Which volume per atom gives Nb (diamond) the right pressure

We want to find the volume per atom at which Nb (diamond) has a pressure of 5.9 GPa, give or take 0.8 GPa. To get there, we run revPBE in the unnamed plane-wave code. Keep in mind that the choices are 23.215, 24.27, 25.326, 26.381, 27.436, 28.491 and 29.547 Å³. We can't do a run at any other setting.

We start at 25.326 Å³ and get 2.7 GPa. So far the result is too low. The physics helps here: a smaller volume means a higher pressure. Following that, we pick 23.215 Å³, which comes out at 10.2 GPa. A straight line through the last two runs hits the target at about 24.4 Å³. The nearest setting we can use is 24.27 Å³, which gives 6.1 GPa. So we're within the tolerance, and that ends the search.